## Which of the crystals of space group Pbam has the wanted minimum direct gap

We look among 14 crystals of space group Pbam for one whose minimum direct gap is 1.0 eV, to within 0.1 eV. Each candidate is calculated separately with r2SCAN in the unnamed code.

Known mean nearest-neighbour distances of the candidates, from earlier calculations:

| candidate | mean nearest-neighbour distance (Å) |
|---|---|
| HfCd2O4 | 2.1346 |
| Pb3O4 | 2.2265 |
| Nb2Se5 | 2.4233 |
| Nb2O5 | 1.8469 |
| Ca2SnO4 | 2.1536 |
| Ta2O5 | 1.8571 |
| Al4Bi2O9 | 1.8530 |
| Mg2SnO4 | 2.0288 |
| Nb2Pd3Te8 | 2.6553 |
| Zn2SiO4 | 1.8495 |
| Nb2Pd3Se8 | 2.4792 |
| Cd2SnO4 | 2.1286 |
| Ca2PtO4 | 2.1197 |
| Nb2Pd3S8 | 2.3620 |

The choice is guided by earlier results for crystals of space group Pbam, in which a larger mean nearest-neighbour distance mostly meant a smaller minimum direct gap. First candidate: Ca2SnO4. Its minimum direct gap comes out at 3.5 eV. Too high. So next a crystal with a larger mean nearest-neighbour distance: Nb2Pd3Te8, whose mean nearest-neighbour distance is 2.6553 Å. It gives 0.4 eV. A linear estimate puts the required mean nearest-neighbour distance at about 2.5582 Å. Among the remaining crystals Nb2Pd3Se8, at 2.4792 Å, is nearest. Its result is 0.8 eV. A straight line through the last two results puts the target at a mean nearest-neighbour distance of about 2.3912 Å. Of the candidates left, Nb2Pd3S8 comes nearest, at 2.3620 Å, and gives 1.0 eV. That settles it. This crystal is the one looked for.